## Volume per atom among crystals that contain tungsten

In this part we want to find which of 13 crystals that contain tungsten has a volume per atom of 18.06 Å³, within 0.10 Å³. The volume per atom is calculated for one candidate at a time with PBE+D3(BJ) in VASP 6.6.1.

We already have the mean atomic mass for all candidates. It is given in the following table.

```
candidate     structure  mean atomic mass (u)
TiWSeS3              Cm                 67.81
PtWS4             P-6m2                 84.53
W2TeS3            P-3m1                 98.58
RuWO4             P-6m2                 58.15
W3MoTe4Se4           Pm                122.81
TaW2SnS8           Pmm2                 76.98
W2Se3S            P-3m1                106.11
ZrW3Se8            Pmm2                106.21
TaWSeS3            C2/m                 89.99
W3SnS8            P-6m2                 77.23
WMo4S10              Cm                 59.22
VWMo2S8              Pm                 56.93
W3MoTe2Se4S2         Pm                106.89
```

Our choice was guided by earlier results for crystals that contain tungsten, where those with a higher mean atomic mass mostly also have a larger volume per atom.

We started with WMo4S10, which gives 17.21 Å³. This is too low, so next we tried a crystal with a higher mean atomic mass: TiWSeS3, whose mean atomic mass is 67.81 u. It gives 18.15 Å³. This crystal fits the target of 18.06 Å³, and the search ends after two runs.